## Locating a target mean nearest-neighbour distance for SrAlSiH (P3m1) by scanning the share of Sr replaced by Ba

For SrAlSiH (P3m1), the share of Sr replaced by Ba giving a mean nearest-neighbour distance of 2.140 Å within 0.001 Å is sought through PBEsol calculations in Quantum ESPRESSO. The accessible settings are limited to 0, 33.3, 66.7 and 100 %.

We start at 66.7 % and obtain 2.130 Å. This is too low, and one run does not indicate the direction, so a second run at 0 % follows. It gives 2.114 Å. The last step went the wrong way, so 100 %, on the other side, is next. It gives 2.140 Å. Agreement with the target of 2.140 Å is within the tolerance, which concludes the search after three runs.